The question is which strain along [010] under uniaxial stress brings the mean nearest-neighbour distance of MgSnO2 (Imma) to 2.0703 Å, within 0.0010 Å. Calculations with PBE+D3(BJ) in CP2K answer it. The available settings are limited to -3.6, -2.4, -1.2 and 0 %.

Starting at −2.4 %, the calculation gives 2.0629 Å.
The result so far is too low, and stretching a crystal usually moves its atoms apart. This points to −1.2 %, which gives 2.0696 Å.
The result lies within tolerance. Total: two runs.